Using PBEsol in VASP, we calculate the band gap of 16 crystals that contain magnesium one by one until one reaches 4.11 eV within 0.20 eV. Known mean nearest-neighbour distance of the candidates, from earlier calculations:

\begin{tabular}{lrr}
\hline
candidate & structure & mean nearest-neighbour distance (Å) \\
\hline
Mg5HgSe5S & Cm & 2.5396 \\
MgW2O6 & P-31m & 1.9914 \\
MgFeGe & P-62m & 2.5386 \\
Mg2ZnHgTe3Se & Pm & 2.6532 \\
Mg2ZrSnO6 & Fm-3m & 2.1726 \\
MgTiGeO5 & Amm2 & 1.8827 \\
SrMgTe2 & R-3m & 3.0699 \\
MgFe3O4 & Pm-3m & 2.1223 \\
CaMg14Zr & P-6m2 & 3.1263 \\
MgZn3S4 & P3m1 & 2.3342 \\
CaMgSc4Se8 & F-43m & 2.6488 \\
MgIn3 & Cmmm & 3.2055 \\
Mg12BiAs6P & R-3m & 2.6597 \\
RbMgBO3 & P6\_3/mmc & 1.7462 \\
Mg3ZnSi2O8 & P-3m1 & 1.7737 \\
Mg5Co9Sb7 & P-6 & 2.5510 \\
\hline
\end{tabular}

For crystals that contain magnesium, earlier results link a larger mean nearest-neighbour distance mostly to a smaller band gap. The next candidate is chosen accordingly.

The first candidate is Mg5Co9Sb7, with a band gap of 0.00 eV.

Too low. We move to a smaller mean nearest-neighbour distance and take RbMgBO3 (1.7462 Å), which gives 4.09 eV.

This crystal fits the target within tolerance, so the search stops here.